Which of 12 crystals of space group P1 has a band gap of 0.7 eV, within 0.1 eV? The band gap is calculated with r2SCAN in GPAW 26.7.0, one candidate at a time. Before these calculations, the structures were relaxed with a different method, PBE. The mean atomic mass of each candidate is already known. The table lists it.

```
candidate      mean atomic mass (u)
Al5InWO12                     32.92
Ga4In4As3P5                   69.86
Al6GaInB4As12                 53.70
ZrSi2GeN4O2                   30.80
LiAuS2                        67.01
NiRuSiGe                      65.12
NaLi7B4O10                    12.49
Si2GeSnO8                     31.29
In2Cu2Te2SeS                  90.37
Al5GaWO12                     30.55
ScAl2Ga2N5                    30.84
LiCuAgTeS3I                   66.13
```

In earlier results for crystals of space group P1, the mean atomic mass and the band gap mostly move in opposite directions. A higher mean atomic mass thus points to a smaller band gap. This guides the choice.

The first candidate is NiRuSiGe. Its band gap comes out at 0.0 eV. Too low. The next candidate should have a lower mean atomic mass. Al6GaInB4As12, at 53.70 u, gives 0.8 eV. This meets the target of 0.7 eV, so the search ends here.